The question is which biaxial strain in the (10-10) plane gives SiO2 (P6_222) a minimum direct gap of 6.115 eV, within 0.040 eV. Runs at several settings with PBE in CP2K 2026.2 answer it. For reference, the available settings are -3, -1.5, 0, +1.5 and +3 %, and no others.

At 0 %, the first calculation yields 6.327 eV. Since the result is too high and the direction is not yet known, the next run is at +3 %. It yields 5.830 eV. A straight line through the last two runs reaches the target at about +1.3 %. The nearest available setting is +1.5 %, which gives 6.105 eV. This falls within the tolerance, so the search is complete.